The question here is at which biaxial strain in its plane the minimum direct gap of GeBiSbTe4 (single layer) reaches 0.620 eV, within 0.010 eV, and calculations with r2SCAN+rVV10 in VASP are used to answer it. The geometries on which these values rest were obtained earlier by relaxation with PBE. Runs are possible at no settings other than -2, -1, 0, +1 and +2 %, so the question can be answered only to within the spacing of this set.

Starting at -2 %, one obtains 0.760 eV. The search began at an end of the available settings, where the result proved too high. With every remaining option on the opposite side, the natural next step was 0 %, and it produced 0.686 eV. Taking the last two results as lying on a straight line gives an estimate of about +1.8 % for the target. The closest setting available is +2 %, where the calculation gives 0.545 eV. Drawing a straight line through the last two points, one expects the target near +0.9 %. The run at +1 %, the nearest setting to this, yields 0.616 eV. The value is within the tolerance, so the search stops at this point.